**Which strain along [100] under uniaxial stress yields the wanted minimum direct gap in SiO2 (rutile)**

Which strain along [100] under uniaxial stress gives SiO2 (rutile) a minimum direct gap of 7.723 eV? A deviation of up to 0.020 eV is accepted. The minimum direct gap is calculated with HSE06@PBE in GPAW. All crystal structures had been relaxed with PBEsol before these calculations. The available settings are -3, -1.5, 0, +1.5 and +3 %. No others can be computed.

Start at 0 %. This gives 7.516 eV. The value is too low, and one point gives no direction. A second run at +1.5 % gives 7.447 eV. A straight line through the last two results points to -4.5 %. The nearest setting we can use is -3 %. It gives 7.736 eV. The target is 7.723 eV, and this result lies within the tolerance. We stop here.